For InN (wurtzite), which biaxial strain in the (0001) plane gives a volume per atom of 15.346 Å³ within 0.020 Å³? Calculations with PBEsol in VASP 6.6.1 decide. Runs can be made only at -2.4, -1.6, -0.8 and 0 %.

First result, at 0 %, is 15.498 Å³. The value is too high. Given that stretching a crystal usually gives it more volume, the appropriate next setting is −1.6 %. The run with −1.6 % gives 15.195 Å³. The linear estimate is about −0.80 %, and the nearest setting available is −0.8 %. It gives 15.348 Å³. This is close enough to the target, and the search ends here after three runs.